### A screen of crystals of space group P3_121 for a chosen minimum direct gap

The task: find, among 10 crystals of space group P3_121, one with a minimum direct gap of 3.897 eV, to within 0.200 eV. Each candidate is calculated separately with HSE06 in VASP 6.6.1. The structures used here come from an earlier relaxation with PBEsol. For every candidate, we already know the mean atomic mass:

| candidate | mean atomic mass (u) |
|---|---|
| SiO2 | 20 |
| BaZnO2 | 59 |
| CdTe | 120 |
| HgTe | 164 |
| GeO2 | 35 |
| TiO2 | 27 |
| BaHgO2 | 92 |
| SnO2 | 50 |
| Se | 79 |
| HgSe | 140 |

We use a trend from earlier results. In crystals of space group P3_121, the minimum direct gap is mostly smaller when the mean atomic mass is higher.

1. For Se, the first candidate, the minimum direct gap is 1.133 eV.
2. Since the result is too low, we choose a crystal with a lower mean atomic mass. This is SiO2, at 20 u. Its result is 7.971 eV.
3. From a straight line through the two most recent points, a mean atomic mass of about 55 u is expected to meet the target. Among those left, BaZnO2 (59 u) is nearest, and its result is 3.995 eV.

BaZnO2 gives 3.995 eV. This is within the tolerance, so the search ends here after three runs.